For Be (fcc), the pressure depends on the volume per atom. Runs with LDA in VASP find the volume per atom that gives -7.9 GPa, within 1.0 GPa. Runs are possible only at 6.133, 6.627, 6.902, 7.496, 7.802, 7.873, 8.102 and 8.402 Å³.

The search starts at 8.402 Å³. The result is -11.8 GPa. The value is too low. We know that a smaller volume means a higher pressure. So we move to 7.496 Å³. The result is 0.5 GPa.

From the last two runs, a straight line puts the target at about 8.115 Å³. At 8.102 Å³, the closest setting, the run gives -8.4 GPa. This is close enough. The search stops.

The runs are collected in the table below. The order is that of execution.

```
volume per atom (Å³),pressure (GPa)
8.402,-11.8
7.496,0.5
8.102,-8.4
```